Candidates are calculated one after another until one has a shortest interatomic distance of 2.681 Å, within 0.030 Å. The pool holds 8 crystals with the antifluorite structure. The method is PBE in the unnamed code. Already known for all candidates is the mean atomic mass. It appears in the table.

```
candidate	mean atomic mass (u)
Na2S	26.0
Tl2S	146.9
Mg2Ge	40.4
Li2O	10.0
Li2Se	31.0
Tl2Te	178.8
K2S	36.8
Li2S	15.3
```

The choice of candidate follows a rule for crystals with the antifluorite structure. In earlier results, a higher mean atomic mass mostly came with a larger shortest interatomic distance.

The first candidate is K2S. Its shortest interatomic distance comes out as 3.231 Å.

This is above the target. The next candidate should have a lower mean atomic mass. The choice is Li2O (10.0 u), which gives 2.003 Å.

If the last two results are joined by a straight line, the target corresponds to a mean atomic mass of roughly 24.8 u. Among those not yet calculated, Na2S (26.0 u) is nearest, and the result is 2.844 Å.

The last two results, joined by a straight line, suggest a mean atomic mass of about 22.9 u. Among those left, Li2S (15.3 u) is closest, and it gives 2.471 Å.

No match was found. For the wanted crystal, the mean atomic mass should lie between 15.3 u and 26.0 u. This follows from the results so far and from the rule that guided the search. No candidate left untried falls between these values. The result nearest to this range was that of Na2S, at 2.844 Å.